We searched 12 crystals of space group P2/m for a mean nearest-neighbour distance of 2.5934 Å within 0.0200 Å, calculating one candidate at a time with PBEsol in Quantum ESPRESSO.

Listed below is the mean atomic mass of each candidate, already known:

```
candidate  mean atomic mass (u)
NiPdTe4                   112.6
Zr6HfTiN8                  55.4
HfTiN2                     63.6
La4N3F3                    65.5
CoNiRu2                    79.9
Hf3SiO8                    57.6
ZrHfMo2N4                  64.7
TiSi3O8                    21.7
Mn3FeF8                    31.1
YGa5N6                     43.5
Nb6CN5                     53.3
ZrHfTi2N4                  52.7
```

Among crystals of space group P2/m, a higher mean atomic mass has mostly gone with a larger mean nearest-neighbour distance in earlier results. The choice follows this.

For ZrHfTi2N4, the first candidate, the result is 2.1624 Å. Since the value is too low, we pick CoNiRu2 with its higher mean atomic mass (79.9 u) and obtain 2.4915 Å. Too low. Next is NiPdTe4, with the higher mean atomic mass of 112.6 u, giving 2.6042 Å. This lies close enough to the target of 2.5934 Å, which makes this crystal the answer.